### SiPbP2 (P3m1): solving for the biaxial strain in the (0001) plane that yields a given mean nearest-neighbour distance

Goal of this workflow: a mean nearest-neighbour distance of 2.3595 Å (within 0.0010 Å) for SiPbP2 (P3m1), reached by adjusting the biaxial strain in the (0001) plane. Each run is an optB88-vdW calculation in CP2K 2026.2. The settings available for a run are -4.5, -3, -1.5 and 0 %, and nothing in between.

The first run, at -1.5 %, gives 2.3688 Å. We know that stretching a crystal usually moves its atoms apart. With the current value too high, the workflow steps to -3 % and obtains 2.3588 Å. This meets the target within the tolerance. The search took two runs in total.